Adjusting pressure to set the minimum direct gap of Zn4SeS3 (P3m1)

Calculations with PBE in CP2K were used to find the pressure at which the minimum direct gap of Zn4SeS3 (P3m1) came to 1.67 eV, to within 0.02 eV. All crystals were taken in structures that had already been relaxed with PBEsol. Runs were available for 0, 1.5, 3 and 4.5 GPa, and only for these.

At 0 GPa, the starting point, the result was 1.64 eV. The value from the first run was too low. That run had used an extreme setting, so all remaining settings lay on one side of it, and 3 GPa came next, giving 1.79 eV.

The runs at 0 GPa and 3 GPa fell on opposite sides of the target. A run at 1.5 GPa, in between, gave 1.72 eV. The closest result was 1.64 eV, obtained with 0 GPa. No setting fell within the tolerance: the neighbouring settings 0 GPa and 1.5 GPa gave results on either side of 1.67 eV, and a straight line between them reached it at about 0.6 GPa.